Adjusting biaxial strain in the (001) plane to reach a target mean nearest-neighbour distance for In2HgSe4 (I-4)

Goal: a mean nearest-neighbour distance of 2.6564 Å for In2HgSe4 (I-4), within 0.0004 Å, by adjusting the biaxial strain in the (001) plane. All runs use PBE in VASP. Only the following settings can be used for a run: -1.5, -0.75, 0, +0.75 and +1.5 %.

My first run is at 0 % and gives 2.6527 Å. At this point the result was too low. It is known that stretching a crystal usually moves its atoms apart, so the next run used +1.5 % and gave 2.6564 Å. That is within the tolerance, so the search stops here.